Which of the 15 crystals of two elements has a density of 6.205 g/cm³, to within 0.500 g/cm³? Calculations with PBEsol in VASP answer this, taking one candidate at a time.

The mean atomic mass of each candidate is already known and is listed below.

| candidate | structure | mean atomic mass (u) |
|---|---|---|
| NdCd | CsCl type | 128.3 |
| Sc2O3 | Pbcn | 27.6 |
| Ni3Pd | R-3m | 70.6 |
| InP | WC type | 72.9 |
| PtMo | P-3m1 | 145.5 |
| Ni2Pt3 | P-3m1 | 140.5 |
| TmMg3 | Cu3Au type | 60.5 |
| TiZn | CsCl type | 56.6 |
| SnC | P6_3mc | 65.4 |
| Ag2S | antifluorite | 82.6 |
| SiGe2 | P6_3/mmc | 57.8 |
| HgH2 | rutile | 67.5 |
| HfCo | CsCl type | 118.7 |
| GeS2 | I4/mcm | 45.6 |
| Si3Sn | Cmcm | 50.7 |

Rule from earlier results, limited to crystals of two elements: a higher mean atomic mass mostly goes with a higher density. This rule guides the choice.

Run 1: Ni3Pd, 10.091 g/cm³. Too high. Next: GeS2, with a lower mean atomic mass (45.6 u). Result: 4.082 g/cm³. A straight line through the last two results puts the target at a mean atomic mass of about 54.4 u. Of the crystals left, TiZn comes nearest, with 56.6 u, and gives 6.313 g/cm³. This crystal is the one sought, and the search ends after three runs.